# Target lattice parameter a of BeCdSi2P4 (I-4) and the corresponding pressure

The question is at which pressure the lattice parameter a of BeCdSi2P4 (I-4) comes to 5.103 Å, within 0.010 Å. It was answered by calculations with PBEsol using GPAW. Calculations can be performed only at the following settings: 0, 4, 8, 12 and 16 GPa.

A first run was made at 0 GPa and gave 5.348 Å. The result up to this point was too high. This, together with the fact that pressure usually shortens the lattice parameters, led to 4 GPa being calculated next, and 5.274 Å was obtained. According to a straight line through the two latest results, the target lies at about 13.2 GPa. At 12 GPa, the nearest possible setting, 5.157 Å was obtained. A linear estimate from the last two runs places the target near 15.7 GPa. The run was made at 16 GPa, the closest setting available, and gave 5.109 Å. This lies within the tolerance, and the search was ended after four runs.